## Adjusting biaxial strain in the (001) plane to reach a target strain normal to the plane for Ta3Ru5W2 (P2/m)

At which biaxial strain in the (001) plane does the strain normal to the plane of Ta3Ru5W2 (P2/m) come to −1.0 % within 0.2 %? This was determined from a series of PBE calculations performed with VASP 6.6.1. Runs are available at -2, -1, +1 and +2 % and at no other settings.

The first run, at −2 %, gives 2.3 %. Given that a crystal that is stretched in a plane usually gets thinner across it, and that the value found so far is too high, the search continues at +1 %. The result there is −1.0 %. This lies within the tolerance, and the search ends here.